## Screening crystals that contain potassium for a target minimum direct gap

Calculations with HSE06@PBE in GPAW 26.7.0 were run on one candidate at a time to find which of 13 crystals that contain potassium had a minimum direct gap of 6.588 eV, within 0.200 eV. The crystal structures had been relaxed with r2SCAN before these calculations.

The candidates and their known mean atomic mass were as follows.

```
candidate,mean atomic mass (u)
KBiO2 (R-3m),70.02
KYHf2O6 (Amm2),58.10
KTaO3 (Pnma),53.61
KAuCl4 (P2_1/c),62.98
KCdF3 (cubic perovskite),41.70
K4PbO4 (P-1),47.51
K2GeSnCl6 (Pm),48.22
K2TaNbO6 (P4/mmm),44.80
K2GeSnI6 (Pm),103.09
K5Br2Cl3 (C2/m),46.16
K2PO3F (Pnma),25.17
KSe3Br (R3m),71.18
K3InCl6 (Fm-3m),44.48
```

Candidates were picked using a trend seen in earlier results for crystals that contain potassium, where those with a higher mean atomic mass mostly showed a smaller minimum direct gap.

K3InCl6 was calculated first and gave 5.106 eV. Being too low, the value called for a crystal with a lower mean atomic mass. K2PO3F, at 25.17 u, was chosen and gave 6.470 eV. Its result lay close enough to the target of 6.588 eV, so this was the crystal that was looked for.